In this exercise, the volume per atom of 15 crystals of two elements is calculated one at a time with PBE in VASP 6.6.1 until one comes within 1.00 Å³ of 20.64 Å³.

The following table gives the mean atomic mass, which is known in advance for all candidates:

\begin{tabular}{lr}
\hline
candidate & mean atomic mass (u) \\
\hline
Li3Ge2 (P-3m1) & 33.22 \\
TiC2 (Pmmm) & 23.96 \\
BiP2 (P4/mbm) & 90.31 \\
TaSi (zinc blende) & 104.52 \\
Cs3Mg (Cu3Au type) & 105.76 \\
AlC (NiAs type) & 19.50 \\
CuP (rock salt) & 47.26 \\
BP (NiAs type) & 20.89 \\
Al2H (P6/mmm) & 18.32 \\
Ba3Co (Cu3Au type) & 117.73 \\
ScF6 (P6/mmm) & 22.71 \\
Ga4O (P6/mmm) & 58.98 \\
AlAs5 (P6/mmm) & 66.93 \\
SrHg (CsCl type) & 144.11 \\
CrO2 (P6/mmm) & 28.00 \\
\hline
\end{tabular}

For crystals of two elements, the mean atomic mass and the volume per atom mostly rise together in earlier results, with a higher mean atomic mass going with a larger volume per atom. The choice below follows this. As a first candidate, Ba3Co gives 40.00 Å³. The result is too high, so the search moves to a lower mean atomic mass. For Ga4O, with 58.98 u, the value is 18.86 Å³. Drawing a straight line through the last two results gives a mean atomic mass of about 63.93 u. The closest remaining candidate is AlAs5, at 66.93 u, which gives 21.49 Å³. The search among the candidates therefore ends with this crystal, whose result lies within the tolerance.